Candidates: 14 crystals that contain iron. Target maximum zone-centre phonon frequency without LO shift: 224.6 cm⁻¹, within 10.0 cm⁻¹. Method: PET-OMat-S in UPET 0.3.1, one candidate at a time. The mean nearest-neighbour distance of every candidate is known from earlier calculations. It is listed below.

```
candidate	structure	mean nearest-neighbour distance (Å)
AlInFe2Cu2	P-6m2	2.45
FeCuPt2F12	P-1	1.97
Fe5Co4Pd	P4/m	2.47
Fe2Co3Pt3	P4mm	2.54
Fe2Co4AgSi	R-3m	2.39
CdFe6Si	R-3m	2.40
FeRuSi4	P4/mmm	2.35
AlFe2Co4Ge	P4/nmm	2.46
LiFeF4	Cmmm	1.96
FeCoNi2	P-3m1	2.49
Ba2FeTe3	P-6	2.86
PrFeS3	cubic perovskite	2.47
TiFeCoPt	P4mm	2.52
FeCo2Pd2	R3m	2.54
```

Earlier results cover crystals that contain iron. In these, the maximum zone-centre phonon frequency without LO shift is mostly lower where the mean nearest-neighbour distance is larger. The search uses this as a guide. Candidate one is Fe5Co4Pd. Result: 261.7 cm⁻¹. That is too high. The next candidate has a larger mean nearest-neighbour distance: Fe2Co3Pt3, at 2.54 Å. It gives 241.4 cm⁻¹. The value lies above the target. A candidate with a larger mean nearest-neighbour distance is needed. Ba2FeTe3, at 2.86 Å, gives 219.1 cm⁻¹. This crystal meets the target of 224.6 cm⁻¹. The search stops.